We look for the biaxial strain in the (001) plane at which MgCo3Ni3Sn6 (Cmm2) has an in-plane stress of -2.478 GPa. A deviation of up to 0.400 GPa is accepted. The calculations use PET-OMat-S in UPET 0.3.1. The only settings that can be computed are -1.6, -0.8, +0.8 and +1.6 %.

The first setting tried is -1.6 %. The calculation gives -3.764 GPa.

At this point the value is too low. The relevant fact is that more stretching needs more tensile stress. This points to -0.8 % as the next setting. The run gives -1.757 GPa. The settings -1.6 % and -0.8 % are neighbours. The target of -2.478 GPa lies between their results. Neither result is within the tolerance. The closer one comes from -0.8 %, with -1.757 GPa. A straight line between the two results reaches the target at about -1.09 %.